Calculations with PBE+D4 in CP2K are used, one candidate at a time, to find which of 10 crystals that contain selenium has a maximum zone-centre phonon frequency without LO shift of 219.55 cm⁻¹ to within 6.00 cm⁻¹. For each candidate, the mean nearest-neighbour distance is already known from earlier calculations and is given in the following table.

```
candidate	structure	mean nearest-neighbour distance (Å)
InAgSe2	I-42d	2.63
GaSe	P-6m2	2.46
Bi4Te2Se3S	C2/m	2.94
CuSe	P4_2/mmc	2.41
CdSe	wurtzite	2.66
ZnCdSeS	P3m1	2.42
AgSe3	P4/mmm	2.62
CaCuSeO	Pmmm	2.29
Te5Se	C2	2.84
InSbSe3	R3m	2.78
```

The choice of the next candidate draws on earlier results for crystals that contain selenium: there, a larger mean nearest-neighbour distance mostly accompanies a lower maximum zone-centre phonon frequency without LO shift. The first candidate is CaCuSeO, with a maximum zone-centre phonon frequency without LO shift of 393.03 cm⁻¹. To bring the value down, the next candidate is Te5Se, whose mean nearest-neighbour distance is larger at 2.84 Å. The result is 146.94 cm⁻¹. The last two results, joined by a straight line, point to a mean nearest-neighbour distance of about 2.68 Å. With 2.66 Å, CdSe comes closest of the remaining candidates. Its result is 185.46 cm⁻¹. From a straight line through the last two points, a mean nearest-neighbour distance of about 2.50 Å should meet the target. The nearest candidate left is GaSe, at 2.46 Å, giving 334.85 cm⁻¹. According to a linear estimate from the last two results, the target lies at a mean nearest-neighbour distance of about 2.61 Å. Among those left, AgSe3 is nearest (2.62 Å) and gives 211.10 cm⁻¹. After five runs, the search ends without a match. Going by the results so far and the rule that guided the search, the wanted crystal should have a mean nearest-neighbour distance between 2.46 Å and 2.62 Å, yet none of the untried candidates falls in that range. The closest result was that of AgSe3, with 211.10 cm⁻¹.